Goal: among 10 crystals that contain cadmium, find one with a minimum direct gap of 2.994 eV, within 0.200 eV. Minimum direct gap is calculated one candidate at a time with r2SCAN in VASP 6.6.1.

Candidates with their known mean atomic mass:

```
candidate             structure  mean atomic mass (u)
TiCd2SnO6                    R3                    49
MgCdHg3S5                  Imm2                    90
MgCd7O8                      Cm                    59
Mg3CdSi2Ge2N8                P1                    31
Cd4SiGeO8                  P2/m                    48
CsCdF3         cubic perovskite                    60
MgCd3O4                    Pmmm                    53
CdO                    wurtzite                    64
KCdF3          cubic perovskite                    42
La2CdNiO6                   R-3                    54
```

The choice follows a trend seen before in crystals that contain cadmium. A higher mean atomic mass there mostly means a smaller minimum direct gap. Run 1, MgCd7O8: 0.489 eV. Result too low. Next candidate Mg3CdSi2Ge2N8, mean atomic mass 31 u, lower than before. Result 3.305 eV. Result too high. Next candidate KCdF3, mean atomic mass 42 u, higher than before. Result 5.588 eV. KCdF3 goes the wrong way. Mean atomic mass alone does not decide the outcome. Result too high. Next candidate La2CdNiO6, mean atomic mass 54 u, higher than before. Result 1.645 eV. A straight line through the last two results puts the target at a mean atomic mass of about 50 u. Closest remaining: TiCd2SnO6 (49 u), giving 2.940 eV. The result is close enough to 2.994 eV, so this crystal is the one. Search finished.